Using PBEsol in VASP, we searched for the share of Al replaced by Sc at which the volume per atom of AlGaO3 (R-3) equalled 10.26 Å³ within 0.08 Å³. Runs could be carried out only at 0, 25, 50, 75 and 100 %, so the search was restricted to these settings.

Starting at 100 %, we found 10.64 Å³.

With the first run at the end of the available range and its result too high, every remaining candidate lay on one side. We took 75 % next and obtained 10.26 Å³. This was within the tolerance of the target, and the search ended after two runs.